# Band gap of Na2WO4 (spinel) as a function of biaxial strain in the (001) plane

For Na2WO4 (spinel), the band gap is to be brought to 6.338 eV within 0.007 eV by choosing the biaxial strain in the (001) plane. Runs use HSE06@PBE in GPAW 26.7.0. Before these calculations, each structure was relaxed using PBE. Runs are possible only at 0, +0.8, +1.6 and +2.4 %.

At +0.8 %, the first calculation gives 6.440 eV.

The value is above the target. With only one run the direction is unclear, so +2.4 % is tried next, giving 6.340 eV.

That meets the target of 6.338 eV within the tolerance, so no further runs are needed.